# How we set the minimum direct gap of Ba2CaMoO6 (Fm-3m) by changing the biaxial strain in the (001) plane

What we set out to find was the biaxial strain in the (001) plane that brought the minimum direct gap of Ba2CaMoO6 (Fm-3m) to 2.51 eV within 0.01 eV, using SCAN calculations in VASP 6.6.1. Only the settings -3, -1.5, 0, +1.5 and +3 % are admissible for the calculations.

To begin with we ran at 0 %, and the result was 2.54 eV. That was too high, and from one run we could not tell which way to move, so we ran a second one at +3 %. It gave 2.48 eV. The linear estimate from the last two runs put the target at about +1.5 %, so we went to +1.5 %, the nearest available setting. That gave 2.51 eV. So we had hit the target within the tolerance and stopped.

For reference, this is every run we made, listed in the order we made them.

<table>
<tr><th>strain (%)</th><th>minimum direct gap (eV)</th></tr>
<tr><td>0</td><td>2.54</td></tr>
<tr><td>3</td><td>2.48</td></tr>
<tr><td>1.5</td><td>2.51</td></tr>
</table>